# Which of the crystals that contain gallium reaches a given elastic constant C12

To find a crystal with an elastic constant C12 of 33 GPa, within 4 GPa, candidates from a set of 8 crystals that contain gallium are calculated one by one. The calculations use CHGNet 0.3.0 in the chgnet package.

The following table collects the volume per atom of the candidates, as found in earlier calculations.

| candidate | structure | volume per atom (Å³) |
|---|---|---|
| Ga4SbAs3 | P-43m | 25.331 |
| Ga2O3 | R-3 | 10.602 |
| GaAlP2 | P-4m2 | 20.901 |
| LiGa | Fd-3m | 15.448 |
| MnGaNi2 | Heusler | 12.124 |
| LiGa2Ru | Heusler | 14.318 |
| GaSn2 | fluorite | 27.493 |
| GaSb | zinc blende | 30.006 |

Among crystals that contain gallium, earlier results suggest that the elastic constant C12 mostly falls as the volume per atom rises. The search uses this to choose the next candidate.

The first candidate is MnGaNi2, and its elastic constant C12 comes out as 135 GPa.

That is above the target. The next candidate therefore has a larger volume per atom: GaSn2, at 27.493 Å³, which gives 38 GPa.

Drawing a straight line through the last two points gives a volume per atom of roughly 28.285 Å³ for the target, and the nearest remaining candidate, GaSb (30.006 Å³), yields 33 GPa.

The target is met by GaSb, with a result of 33 GPa. This took three runs.